## Crystals of two elements: a search by density

Our task is to find, among 11 crystals of two elements, a crystal whose density is 6.50 g/cm³, within 0.50 g/cm³. We use PET-OMAD-S in UPET and calculate one candidate after another.

The mean atomic mass is already known for every candidate. Here it is:

| candidate | structure | mean atomic mass (u) |
|---|---|---|
| BeH2 | P3_121 | 3.68 |
| TiZn | CsCl type | 56.62 |
| TiTe2 | Fd-3m | 101.02 |
| OsMo3 | Pm-3n | 119.52 |
| SiO2 | Cmcm | 20.03 |
| NbRe5 | Cmmm | 170.66 |
| In3Au | Fm-3m | 135.36 |
| NiH | rock salt | 29.85 |
| IrSb3 | Im-3 | 139.38 |
| BiSb3 | R3m | 143.56 |
| GeSn2 | P-3m1 | 103.35 |

Earlier results tell us something useful about crystals of two elements: when the mean atomic mass is higher, the density is mostly higher as well. This guides which candidate we pick.

1. First we calculate BeH2 and get a density of 0.83 g/cm³.
2. That is too low, so next we try a crystal with a higher mean atomic mass: TiZn, whose mean atomic mass is 56.62 u. It gives 6.32 g/cm³.

This crystal meets the target of 6.50 g/cm³, so no more candidates need to be checked. In total the search took two runs.